Matching a set elastic constant C44 within a group of crystals of space group Fd-3m

The task is to find a crystal among 9 crystals of space group Fd-3m whose elastic constant C44 is 81.26 GPa. A deviation of 2.00 GPa is allowed. We calculate one candidate after another with PET-MAD-S 1.6 in UPET 0.3.1. For each candidate, the mean nearest-neighbour distance is already known from previous calculations. The table collects them.

\begin{tabular}{lr}
\hline
candidate & mean nearest-neighbour distance (Å) \\
\hline
SiO2 & 1.602 \\
CsW2N6 & 2.158 \\
SnSe2 & 2.721 \\
Zn3O4 & 1.974 \\
LiCd & 2.888 \\
In3Te4 & 2.906 \\
Ga3Te4 & 2.736 \\
Al3S4 & 2.342 \\
CsW2S6 & 2.514 \\
\hline
\end{tabular}

Earlier results for crystals of space group Fd-3m show a trend. Those with a larger mean nearest-neighbour distance mostly have a lower elastic constant C44. We use this to choose the next candidate. We start with SnSe2. The result is 29.72 GPa. This is too low. So we pick a crystal with a smaller mean nearest-neighbour distance: SiO2, with 1.602 Å. It gives 81.42 GPa. The value agrees with 81.26 GPa within the tolerance. So this crystal is the one we wanted.